The strain along [100] under uniaxial stress is sought at which ZrTe (Pnma) has a volume per atom of 24.82 Å³, to within 0.01 Å³. The volume per atom is calculated with PET-MAD-S 1.6 using UPET 0.3.1. Runs can be performed at -0.5, 0, +0.5 and +1 %, and at no other setting.

Run 1 is made at 0 % and gives 24.86 Å³. It is known that stretching a crystal usually gives it more volume. As the value was too high, the search moved to -0.5 %, and the result was 24.83 Å³. This is within the tolerance, and the search was stopped after two runs.